This section looks for the pressure that gives Pb2SeS (P4/mmm) a band gap of 0.54 eV, allowing a tolerance of 0.01 eV. The calculations were carried out with r2SCAN in VASP. In practice, runs were possible at the following settings and no others: 0, 1, 2 and 4 GPa.

I started at 0 GPa, which gives 0.57 eV. The first run used the setting at one end of the available range, and the value it gave was too high. This meant that only the settings on one side of it were left to try, so the next run used 1 GPa, which gave 0.50 eV. The search found no setting within the tolerance. The results for 0 GPa and 1 GPa, which are neighbours, lie on either side of the target of 0.54 eV. Of these, 0 GPa is closer, with 0.57 eV. By linear interpolation, the target would be reached at about 0.4 GPa.